Adjusting the volume per atom of ZrNb3C4 (R-3m) by biaxial strain in the (0001) plane

At which biaxial strain in the (0001) plane does ZrNb3C4 (R-3m) have a volume per atom of 11.514 Å³, within 0.020 Å³? Calculations with PBEsol in Quantum ESPRESSO provide the answer. The calculations can only be run at the following settings: -1, 0, +1 and +2 %.

At 0 %, the starting point, the result is 11.379 Å³. Our current result is too low. We know from physics that stretching a crystal usually gives it more volume. This points to +1 % as the next setting, and the calculation gives 11.527 Å³. This is within the tolerance of the target, so the search ends here. By interpolation between the runs, exactly 11.514 Å³ corresponds to about +0.91 %.